### Searching crystals of two elements for a chosen density

Among 11 crystals of two elements, one with a density of 6.16 g/cm³, within 0.20 g/cm³, is wanted. The calculations are done with SevenNet-0+D3(BJ) in SevenNet 0.13.0, candidate by candidate.

The following table shows the known mean atomic mass of each candidate.

```
candidate,structure,mean atomic mass (u)
GaP,wurtzite,50.3
NaF,rock salt,21.0
HgS,P3_221,116.3
Cu2O,Pn-3m,47.7
AsI3,R-3,113.9
CdS,wurtzite,72.2
Sb2Se3,R-3m,96.1
HfO2,C2/m,70.2
HfCl4,P2/c,64.1
BiI3,R-3,147.4
In2S3,Imm2,65.2
```

For crystals of two elements, a higher mean atomic mass has mostly gone together with a higher density in earlier results, and this helps us decide which candidate to try.

1. We begin with GaP. Its density comes out as 4.15 g/cm³.
2. Since the result is below the target, we look for a higher mean atomic mass. Sb2Se3, at 96.1 u, gives 6.06 g/cm³.

This crystal is the one we were looking for, so the search ends after two runs.